We want to find the biaxial strain in the (110) plane at which SrCaNi8Sn4 (I422) has a volume per atom of 16.911 Å³, give or take 0.010 Å³. To get there, we run r2SCAN in VASP. The runs are limited to 0, +0.8, +1.6 and +2.4 %, with nothing in between.

Starting at 0 %, we get 16.630 Å³. The value so far is too low, and we know that stretching a crystal usually gives it more volume. That points us to +1.6 %, which gives 16.810 Å³.

From a straight line through the last two runs, the target should be around +2.50 %. We run at +2.4 %, the nearest available setting, and get 16.914 Å³. This result meets the target within the tolerance, and with three runs made, we're finished.